**Looking through crystals that contain scandium for a given density**

We look among 11 crystals that contain scandium for one with a density of 5.4 g/cm³, within 0.1 g/cm³. The density is calculated with PW91 in SIESTA, one candidate after another. As a guide, the following table lists the known mean atomic mass of each candidate.

```json
[
  {"candidate": "Sc2AlGaO6 (R3)", "mean atomic mass (u)": 28.3},
  {"candidate": "ScIn3O6 (Cm)", "mean atomic mass (u)": 48.5},
  {"candidate": "ScAl3O6 (Cm)", "mean atomic mass (u)": 22.2},
  {"candidate": "Sc2BN3 (P-3m1)", "mean atomic mass (u)": 23.8},
  {"candidate": "ScAlO3 (R3c)", "mean atomic mass (u)": 24.0},
  {"candidate": "ScInO3 (P6_3/mmc)", "mean atomic mass (u)": 41.6},
  {"candidate": "YScN2 (C2/m)", "mean atomic mass (u)": 40.5},
  {"candidate": "KScNb2O6 (P4/mmm)", "mean atomic mass (u)": 36.6},
  {"candidate": "ScGa3O6 (Cm)", "mean atomic mass (u)": 35.0},
  {"candidate": "Sc9InSn2B3 (P-3m1)", "mean atomic mass (u)": 52.6},
  {"candidate": "ScGaSb2 (P3m1)", "mean atomic mass (u)": 89.5}
]
```

The search is guided by a trend seen in earlier results for crystals that contain scandium, namely that those with a higher mean atomic mass mostly also have a higher density. Starting with YScN2, we obtain a density of 5.1 g/cm³. Too low. Following the rule of thumb, we move to a higher mean atomic mass and calculate ScIn3O6 (48.5 u), which gives 6.0 g/cm³. A straight line through the last two results puts the target at a mean atomic mass of about 43.2 u. Of the candidates left, ScInO3 comes nearest, at 41.6 u, and it gives 5.2 g/cm³. Here the search stops with no hit. The rule behind the search, applied to the results gathered so far, calls for a mean atomic mass between 41.6 u and 48.5 u. No candidate left untried lies between these bounds. The best result obtained is still that of ScInO3, which gave 5.2 g/cm³.